### Picking one of the crystals of space group R-3m by its effective electron mass

Our task is to find a crystal. It should have an effective electron mass of 0.20 mₑ, within 0.03 mₑ. The candidates are 12 crystals of space group R-3m, and we calculate them one by one with PBE in CP2K. Before we start, let us look at what is known. Earlier calculations provide the band gap of each candidate. The table lists them.

| candidate | band gap (eV) |
|---|---|
| KAsS2 | 1.0 |
| Ge2C3 | 0.3 |
| CsPt2Se3 | 1.0 |
| NaLi6BiO6 | 1.3 |
| Sc3InN4 | 0.7 |
| LaAgO2 | 2.8 |
| Cs4CdHgTe2 | 1.7 |
| Zr2HfTi2O10 | 1.7 |
| BaMgCl2F2 | 2.6 |
| ScAgO2 | 2.1 |
| SrCaF4 | 6.7 |
| LuTlO2 | 1.0 |

Here is a useful pattern from earlier results. Among crystals of space group R-3m, the effective electron mass is mostly larger when the band gap is larger. This guides the search. We start with Sc3InN4. The calculation gives 0.43 mₑ. The target is lower than this. We move to a crystal with a smaller band gap. That is Ge2C3, at 0.3 eV. The result is 0.18 mₑ. So this crystal matches the target of 0.20 mₑ. We can stop the search now.